## Crystals of space group I-42d: search by formation energy

The goal is to find, among 10 crystals of space group I-42d, one with a formation energy of 0.0871 eV/atom ± 0.0200 eV/atom. Each candidate is calculated with PBEsol in the unnamed code. The volume per atom of each candidate is known from earlier calculations:

```
candidate  volume per atom (Å³)
Sn3Bi                    28.374
CuSiP2                   17.497
SnPb3                    30.249
ZnSiP2                   18.707
Sn3Pb                    28.116
ZnSnSb2                  31.032
SiSnP2                   20.675
ZnSiSb2                  27.053
SiO2                     15.186
ZnSiAs2                  21.288
```

For crystals of space group I-42d, earlier results link a larger volume per atom to a higher formation energy in most cases. This trend guides which candidate is tried next.

The search begins with Sn3Pb, whose formation energy is 0.0173 eV/atom. Below the target, so the search turns to a larger volume per atom. Sn3Bi, at 28.374 Å³, yields -0.0053 eV/atom. The result for Sn3Bi moved away from the target, against the rule of thumb, so the volume per atom is not all that counts. Since the value is too low, we choose SnPb3, whose volume per atom is larger at 30.249 Å³. The result is 0.0887 eV/atom. This crystal meets the target of 0.0871 eV/atom within tolerance, so the search stops.